This section searches 12 crystals that contain barium for a crystal with a band gap of 0.87 eV, allowing a deviation of 0.10 eV. Calculations with PBE in ABINIT 10.8.3 are carried out for one candidate after another.

For each candidate, the formation energy has already been calculated. These values are given in the table that follows.

| candidate | structure | formation energy (eV/atom) |
|---|---|---|
| Ba2H3NO6 | P-62m | -1.537 |
| Ba2In2O5 | Ima2 | -2.009 |
| BaTi2PbO6 | Fm-3m | -2.669 |
| BaLiAs | P-6m2 | -0.969 |
| BaNaGaIn2P4 | P-42m | -0.227 |
| BaMgS2 | R-3m | -1.628 |
| Ba2HfTiO6 | Amm2 | -3.215 |
| Ba2HfO4 | I4/mmm | -3.124 |
| Ba2TaAlO6 | P4/mmm | -2.926 |
| Ba2LaTaO6 | P4/mmm | -2.823 |
| BaSrF4 | P4/nmm | -3.880 |
| Ba3ZrTi2O9 | Amm2 | -3.130 |

The choice is guided by earlier results for crystals that contain barium, in which a higher formation energy was mostly accompanied by a smaller band gap. The first calculation is made for BaTi2PbO6 and yields 1.87 eV. The value exceeds the target. The next choice is Ba2In2O5, which has a higher formation energy of -2.009 eV/atom, and the calculation gives 0.93 eV. Since this result is within the tolerance of the target value, the search among the candidates is complete.